The 10 crystals of space group C2/m that contain germanium are searched for a longitudinal speed of sound of 3.55 km/s, within 0.20 km/s, by calculating one candidate at a time with MACE-MPA-0 in MACE.

The table gives the mean atomic mass, already known, for every candidate.

| candidate | mean atomic mass (u) |
|---|---|
| Mg2TiGeO6 | 26.5 |
| Ge3SnTe4 | 105.9 |
| Ga2In2GeO8 | 43.8 |
| Ge3PbTe2Se2 | 104.8 |
| Mn2ZnNi4Ge | 60.3 |
| MnCoGe2 | 64.8 |
| Zr3GeO8 | 39.5 |
| ZrTi2MoGe4 | 71.7 |
| HfSi2Ge4SnO16 | 37.5 |
| Pt4SiGe | 146.8 |

The choice is guided by earlier results for crystals of space group C2/m that contain germanium: where the mean atomic mass is higher, the longitudinal speed of sound is mostly lower. HfSi2Ge4SnO16 comes first and gives 7.83 km/s. Since the value is too high, the search moves to a higher mean atomic mass: Pt4SiGe (146.8 u), giving 3.63 km/s. The value falls inside the tolerance, so the search stops with this crystal.